Suppose we need a crystal with a volume per atom of 23.49 Å³, within 0.70 Å³, from a set of 13 crystals of space group I-4m2. Calculations with SevenNet-l3i5 in SevenNet are done for one candidate after another. Below we list the mean atomic mass of all candidates, which is already known.

| candidate | mean atomic mass (u) |
|---|---|
| Ag2PdGeO4 | 57.35 |
| YTaO4 | 55.64 |
| Zn4CdSe5 | 76.88 |
| Ti4CN | 36.25 |
| BaCuRuAs2 | 90.36 |
| AlCuPt2 | 120.17 |
| Si2GeSnO8 | 31.29 |
| ZrTiO4 | 33.85 |
| Y2VPO8 | 32.31 |
| Zn5Te4Se | 91.63 |
| Si2Sn3C | 70.72 |
| ZnCd2Se3 | 87.85 |
| HfTiGe2O8 | 41.63 |

In earlier results for crystals of space group I-4m2, the mean atomic mass and the volume per atom mostly rise together, those with a higher mean atomic mass having a larger volume per atom. We follow this trend in choosing.

1. A first calculation for Ag2PdGeO4 yields a volume per atom of 12.65 Å³.
2. That falls short, so a crystal with a higher mean atomic mass is next. For Zn5Te4Se, with a mean atomic mass of 91.63 u, we find 28.32 Å³.
3. A straight line through the last two results puts the target at a mean atomic mass of about 81.06 u. Of the remaining candidates, Zn4CdSe5 comes nearest with 76.88 u, and it gives 24.82 Å³.
4. Joining the two most recent results by a straight line, the target should lie at a mean atomic mass of roughly 71.27 u. We therefore try Si2Sn3C (70.72 u) and obtain 23.36 Å³.

The result agrees with 23.49 Å³ within the tolerance, so this is the crystal that was sought.